# Selection of a crystal with a given density from crystals of space group C2/m

For 13 crystals of space group C2/m, the density is computed one by one with PBEsol using VASP 6.6.1, until a value of 4.960 g/cm³ within 0.400 g/cm³ is found. The candidates are listed below together with their known mean atomic mass.

| candidate | mean atomic mass (u) |
|---|---|
| InAg7Se4 | 98.8 |
| RbKTa2O6 | 58.2 |
| HfTa3C4 | 96.2 |
| Cs2SiSe4 | 87.1 |
| Ti5MoC6 | 33.9 |
| LiTaO3 | 47.2 |
| MnCoNi2 | 57.8 |
| NbVO5 | 32.0 |
| TaW2Mo2 | 148.1 |
| In3Ag2 | 112.0 |
| KNa2N9 | 17.6 |
| La8TeSe2SO8 | 77.8 |
| TiNb4CN4 | 48.8 |

Among crystals of space group C2/m, those with a higher mean atomic mass have mostly been found to have a higher density as well. The choice is guided accordingly. The first crystal calculated is LiTaO3, with a density of 6.562 g/cm³. Too high a value calls for a lower mean atomic mass, and NbVO5, with 32.0 u, is calculated next, yielding 4.136 g/cm³. A straight line through the last two results puts the target at a mean atomic mass of about 37.2 u. Of the remaining candidates, Ti5MoC6 comes nearest (33.9 u) and gives 5.696 g/cm³. On the basis of the results obtained and the rule by which the search was guided, the wanted crystal is expected to have a mean atomic mass between 32.0 u and 33.9 u. No untried candidate falls within this range, and the search is therefore closed without a match. The closest result, 5.696 g/cm³, was obtained for Ti5MoC6.